This entry tracks a search for the share of Hg replaced by Ag that brings the volume per atom of ScZrHg6 (P-6m2) to 18.9 Å³, within 0.2 Å³, using PBEsol calculations in the unnamed code. Bear in mind that we can only look at 0, 16.7, 50, 83.3 and 100 %, since those are the settings for which runs can be done here.

The search begins at 100 %, which gives 17.9 Å³. The first run sat at one end of the available settings and its value came out too low. That leaves only the settings on one side, so the next run uses 50 %, which gives 19.2 Å³. With the target bracketed by 50 % and 100 %, the next setting is 83.3 %, between them. The result is 18.3 Å³. No setting reaches the target within the tolerance. The target of 18.9 Å³ lies between the results for 50 % and 83.3 %, which are neighbours, but neither is close enough. The nearer one is 50 %, with 19.2 Å³. A straight line between the two results would hit the target at about 61 %.